# Finding the pressure that gives GaAlAs2 (R3m) the wanted maximum zone-centre phonon frequency without LO shift

The aim is to find the pressure at which GaAlAs2 (R3m) reaches a maximum zone-centre phonon frequency without LO shift of 352 cm⁻¹, to within 1 cm⁻¹. We use PBE calculations, run in VASP. The workflow supports runs at 0, 0.5, 1 and 1.5 GPa and at no other settings.

The starting point is 1.5 GPa, with a result of 358 cm⁻¹. A first run at the outermost setting gave a value that was too high. The only way to go from there is toward the other end, so we tried 0.5 GPa next and got 352 cm⁻¹. With that, the result is within the tolerance and the search is done.